**Adjustment of the volume per atom of MgTiBi2O6 (R-3) by variation of biaxial strain in the (0001) plane**

For MgTiBi2O6 (R-3), the biaxial strain in the (0001) plane was sought at which the volume per atom equals 12.383 Å³ to within 0.010 Å³, using Quantum ESPRESSO with PBEsol. Only the settings 0, +0.5, +1 and +1.5 % can be used for the runs.

At +0.5 %, the first calculation yielded 12.294 Å³.
Because stretching a crystal usually gives it more volume, a result that is too low indicates on which side the next setting lies. +1 % was therefore run, giving 12.388 Å³.
With this result inside the tolerance, the search was concluded after two runs.